# Cu5Mo (R-3c): the biaxial strain in the (0001) plane that gives a chosen volume per atom

The volume per atom of Cu5Mo (R-3c) is to be brought to 11.6 Å³, within 0.1 Å³, by choosing the biaxial strain in the (0001) plane. The calculations use VASP with LDA. Calculations can be done at -1.5, 0, +1.5 and +3 % and at no other setting.

Starting at 0 %, the result is 11.8 Å³.
It is known that stretching a crystal usually gives it more volume. With the current value too high, the search continues at -1.5 %, which yields 11.6 Å³.
The result lies close enough to 11.6 Å³, so the search stops after two runs.